Calculations with WC in SIESTA are used to find the biaxial strain in the (0001) plane at which Al7Sb2As2P3 (R3m) has a mean nearest-neighbour distance of 2.436 Å, to within 0.002 Å. Calculations are available for -4.5, -3, -1.5 and 0 % only.

A first run at 0 % gives 2.449 Å. The result is too high, and stretching a crystal usually moves its atoms apart. The next setting is therefore -3 %, for which 2.422 Å is obtained. The target is estimated at about -1.4 % by a straight line through the last two points. A run at -1.5 %, the nearest available setting, gives 2.436 Å. This is within the tolerance, and the search is ended.